In this example, the question is which of 11 crystals of space group Pm-3m that contain oxygen has a Debye temperature of 738.8 K, within 10.0 K. We calculate the Debye temperature for one candidate at a time, using MACE-MPA-0 in MACE.

We already know the mean atomic mass of all candidates. It is listed below.

\begin{tabular}{lr}
\hline
candidate & mean atomic mass (u) \\
\hline
Ca3ZnO4 & 31 \\
Y3InO & 80 \\
Mg3CdO4 & 31 \\
Sc4O & 39 \\
Mg3ZnO4 & 25 \\
Sr3PbO & 97 \\
La3MgO & 91 \\
Ce3ZrO8 & 53 \\
Yb4SO3 & 97 \\
Ca3PbO & 69 \\
Ba3PbO & 127 \\
\hline
\end{tabular}

Among crystals of space group Pm-3m that contain oxygen, those with a higher mean atomic mass have mostly shown a lower Debye temperature in earlier results. That rule guides the choice here. Starting with Ca3ZnO4, the calculation yields 589.0 K. Because the result is too low, we choose Mg3ZnO4, whose mean atomic mass of 25 u is lower. Its result is 744.5 K. With 744.5 K, Mg3ZnO4 meets the target of 738.8 K. The search took two runs.